**Which biaxial strain in its plane gives the ionisation energy we want for Zr4Se7S (single layer)**

For Zr4Se7S (single layer) we search for the biaxial strain in its plane that gives an ionisation energy of 5.536 eV within 0.020 eV. Each run is a PBE calculation in the unnamed code. Only -1.5, 0, +1.5 and +3 % are available as settings for a run.

At 0 % the result is 5.679 eV. That is too high, and a single run does not tell us which way to go, so we make a second run at +1.5 %. It gives 5.801 eV. A linear estimate from the last two runs points to about -1.8 %. We run at the closest available setting, -1.5 %, and get 5.541 eV. The result lies within the tolerance, and we stop the search at this point.